# Locating a wanted density of states near the Fermi level among crystals of space group I4/mmm that contain boron

Calculations with r2SCAN in VASP search 9 crystals of space group I4/mmm that contain boron for a density of states near the Fermi level of 0.396 states/eV per atom, within 0.007 states/eV per atom, one candidate at a time. We already know the mean atomic mass of every candidate and list it below.

| candidate | mean atomic mass (u) |
|---|---|
| Sc2Ge2B | 49 |
| YNi2B2C | 40 |
| KAu2BN2 | 79 |
| Sc2BC2 | 25 |
| La3Ni2B2N3 | 60 |
| LaCo2B2 | 56 |
| Sc2Si2B | 31 |
| BaIr2B2 | 109 |
| LaRh2B2C | 63 |

The search draws on a trend among crystals of space group I4/mmm that contain boron: in earlier results, those with a higher mean atomic mass mostly show a lower density of states near the Fermi level.

1. We begin with Sc2Si2B and obtain 0.471 states/eV per atom.
2. That is too high, so the next candidate has a higher mean atomic mass: LaCo2B2, at 56 u. It gives 0.400 states/eV per atom.

This crystal is the one the search looks for, so the search ends.